From a set of 14 nitrogen-doped crystals, a crystal with a substitution energy of 1.057 eV is sought, with a tolerance of 0.200 eV. The substitution energy is computed for one candidate at a time using SevenNet-0+D3(BJ) in SevenNet. Earlier calculations provide the change in volume per atom for every candidate, as summarised in the following table.

```
candidate    crystal structure                                                              defect  change in volume (%)
ZrHf2Se4S2                  Cm                                           N-doped, cell of 27 atoms                -0.122
HfO2                  P4_2/mnm                                           N-doped, cell of 24 atoms                 0.883
SnS2                 CdI2 type                                           N-doped, cell of 27 atoms                -2.508
Mg2ZnO3                   Immm                                           N-doped, cell of 30 atoms                 0.644
ScTa2AlO8                 Imm2                                           N-doped, cell of 36 atoms                 0.672
Al2SiO5                   Pnma                                           N-doped, cell of 32 atoms                 1.010
SiGe4Sn                   P3m1                                           N-doped, cell of 36 atoms                -3.354
Ba3Sr3P4O16               C2/m                                           N-doped, cell of 26 atoms                 1.204
HfSn3O8                   C2/m                                           N-doped, cell of 24 atoms                 1.126
BaTiO3                    Pmm2  N-doped, +0.8% biaxial strain in the (100) plane, cell of 40 atoms                 0.562
Na4SeSO8                  F222                                           N-doped, cell of 28 atoms                 1.365
NaLiNb2O6                   R3                                           N-doped, cell of 40 atoms                 0.538
YPO4                  I4_1/amd                                           N-doped, cell of 36 atoms                 0.673
HfSnSe2S2                 P3m1                                           N-doped, cell of 24 atoms                -1.136
```

For nitrogen-doped crystals, previous results indicate that the substitution energy is mostly higher where the change in volume per atom is larger. The next candidate is chosen on this basis. Starting with N-doped HfSn3O8, the result obtained is 4.472 eV. This is too high, so a crystal with a smaller change in volume per atom is chosen next: N-doped HfSnSe2S2, with a change in volume per atom of -1.136 %. It gives 1.210 eV. This crystal is therefore the one sought, and the search ends after two runs.